## Finding the pressure at which ScInSeO2 (P2/m) reaches a given lattice parameter a

At which pressure does the lattice parameter a of ScInSeO2 (P2/m) come to 4.0009 Å, to within 0.0100 Å? We answer this question with PBEsol calculations in GPAW. The admissible settings for a run are 0, 5, 10, 15 and 20 GPa. No other values can be treated.

We begin at 0 GPa, which yields 4.2413 Å.

We know from physics that pressure usually shortens the lattice parameters. With the present value too high, the appropriate next setting is 10 GPa, and the calculation there gives 4.0638 Å.

A linear estimate from the last two results places the target near 13.5 GPa. We therefore run at 15 GPa, the nearest setting available, and obtain 3.9992 Å.

This lies within the tolerance of the target, and the search ends here after three runs.